We now ask which of 11 crystals of space group Cm has a band gap of 3.4 eV, within 0.1 eV, calculating the band gap for one candidate at a time with PBE+D3 in CP2K. The starting point for these calculations was a set of structures already relaxed with PBE. To steer the search we use the mean atomic mass, which is already known for every candidate, as shown in the table below.

```
candidate   mean atomic mass (u)
AlGa5N6                       38
AlGa4Sb3P2                    73
SiGeN2O                       29
Al4GaBN6                      23
GaAlP2                        40
In3AsPN                       77
GaB4P5                        27
AlGaIn2S6                     52
AlGaIn2Se6                    80
AlGaIn2O6                     42
Al2GaP3                       36
```

Since earlier results for crystals of space group Cm mostly pair a higher mean atomic mass with a smaller band gap, we can use the mean atomic mass to steer the search among these candidates.

1. Beginning with AlGaIn2O6, we find a band gap of 1.3 eV.
2. Since the value is too low, the search turns to a lower mean atomic mass, choosing Al4GaBN6 (23 u). It gives 3.5 eV.

This crystal thus meets the target of 3.4 eV within the tolerance, and the search is complete after two runs.